Using the unnamed code at the r2SCAN level, we looked for a crystal among 13 crystals that contain zirconium whose longitudinal speed of sound is 3.87 km/s, within 0.20 km/s, one calculation at a time. From earlier calculations, the candidates have the following mean nearest-neighbour distances:

| candidate | structure | mean nearest-neighbour distance (Å) |
|---|---|---|
| ZrAu7Pt | Imm2 | 2.809 |
| ZrNbSi2 | R-3m | 2.610 |
| ZrTi2NbN4 | P4mm | 2.115 |
| Zr2HfCN2 | P-3m1 | 2.271 |
| ZrHfSi4 | P-1 | 2.557 |
| ZrSi2 | Cmcm | 2.571 |
| Sr2ZrTiO6 | Amm2 | 2.071 |
| ZrNbSi | P3m1 | 2.572 |
| BaZrSe3 | Pnma | 2.787 |
| ZrGeO4 | Cmmm | 1.936 |
| ZrTiCu | P4/nmm | 2.706 |
| ZrGeTe | P4/nmm | 2.868 |
| ZrCo2Si2 | I4/mmm | 2.356 |

For crystals that contain zirconium, earlier results show that a larger mean nearest-neighbour distance mostly goes with a lower longitudinal speed of sound. The choice of candidate follows this.

The search starts with ZrAu7Pt, giving 3.18 km/s. The result is below the target, so we moved to ZrTiCu, whose mean nearest-neighbour distance is smaller at 2.706 Å. It gives 5.13 km/s. A straight line through the last two results puts the target at a mean nearest-neighbour distance of about 2.773 Å. Of those left, BaZrSe3 comes nearest (2.787 Å), and it gives 3.83 km/s. This meets the target of 3.87 km/s, so it is the crystal in question.